**Selection from crystals of three elements by minimum direct gap**

Among 14 crystals of three elements, the aim is a minimum direct gap of 1.4 eV (tolerance 0.2 eV). Candidates are calculated one by one using r2SCAN0 in VASP 6.6.1. These calculations start from structures relaxed with r2SCAN.

The mean atomic mass of each candidate is already known and listed below.

| candidate | structure | mean atomic mass (u) |
|---|---|---|
| CdSnP2 | P-4m2 | 73.27 |
| Al5Sb3As2 | Imm2 | 65.00 |
| Na2SiO3 | Cmc2_1 | 20.34 |
| AlGa2P3 | I-4m2 | 43.23 |
| VGaO4 | Cmcm | 30.78 |
| Hg5TeS4 | I-4m2 | 125.88 |
| VInO4 | Cmcm | 38.29 |
| MgHg2O3 | P3m1 | 78.91 |
| AlInAs2 | I-42d | 72.91 |
| LiNbO3 | R3c | 29.57 |
| AlIn2N3 | C2/m | 49.77 |
| Sc2Ti2O7 | Fd-3m | 27.06 |
| InAlN2 | I-42d | 42.45 |
| ZrSnO4 | Pnc2 | 45.66 |

Among crystals of three elements, previous calculations indicate that those with a higher mean atomic mass tend to have a smaller minimum direct gap. The search uses this trend. We start with Na2SiO3, which gives 7.2 eV. To lower the result, the search moves to a higher mean atomic mass with CdSnP2 (73.27 u), which gives 1.5 eV. No further candidates need to be examined, since this crystal meets the tolerance.